The question is at which biaxial strain in the (10-10) plane the volume per atom of AlCu (R-3m) reaches 13.97 Å³, to within 0.01 Å³. We answer it by calculation with PBE in VASP. The calculations are limited to a fixed set of settings, namely -0.5, 0, +0.5 and +1 %, and no values in between are available.

We begin at 0 % and obtain 14.02 Å³. The value so far is too high. Since stretching a crystal usually gives it more volume, the next setting should lie on the side this indicates, and so we take -0.5 %, which gives 13.97 Å³. With this the target of 13.97 Å³ is reached within the tolerance, and the search ends after two runs.